A crystal with a chosen net spin moment per atom among crystals that contain samarium

Which of 12 crystals that contain samarium has a net spin moment per atom of 2.97 μB, within 0.09 μB? Runs with PBE in VASP 6.6.1 test one candidate at a time.

The mean nearest-neighbour distance of every candidate is known from earlier calculations:

```
candidate          mean nearest-neighbour distance (Å)
SmH3O3 (P6_3/m)                                 1.1920
SmB5P (P4mm)                                    1.8643
SmGa3Pd (I-4m2)                                 2.6980
SmCd (CsCl type)                                3.3816
SmAl2Pd2 (I4/mmm)                               2.6829
SmGa2Pd2 (I4/mmm)                               2.6892
SmAlGe (I4_1md)                                 2.7397
SmY2ClO4 (P4/mmm)                               2.3729
SmCuBiO4 (I4mm)                                 2.1655
SmTiSO2 (P4/mmm)                                2.2337
SmO (rock salt)                                 2.5179
SmYCuO4 (I4mm)                                  2.1330
```

Earlier data on crystals that contain samarium: mean nearest-neighbour distance and net spin moment per atom mostly rise together. So a larger mean nearest-neighbour distance points to a larger net spin moment per atom. This guides the selection.

Start with SmGa2Pd2. The run gives 1.20 μB.

Too low. So the next candidate has a larger mean nearest-neighbour distance. This is SmCd, at 3.3816 Å. Result: 3.00 μB.

This is the crystal we were looking for. No further candidate is needed.